Finding the strain along [11-20] under uniaxial stress that gives Mo2SeS3 (P3m1) a chosen volume per atom

We want to find the strain along [11-20] under uniaxial stress at which Mo2SeS3 (P3m1) has a volume per atom of 18.62 Å³, give or take 0.02 Å³. To get there we run PET-MAD-S 1.6+D3(BJ) calculations in UPET 0.3.1. Keep in mind that runs are possible only at 0, +1.2, +2.4 and +3.6 %, and at no other setting.

A first run at 0 % gives 18.47 Å³.

Here the physics tells us where to go: stretching a crystal usually gives it more volume. Our value is too low, so we step to +2.4 % and get 18.78 Å³.

Putting a straight line through the last two results puts the target at roughly +1.2 %. The closest setting is +1.2 %, and there we get 18.62 Å³.

Close enough, so no further runs are needed.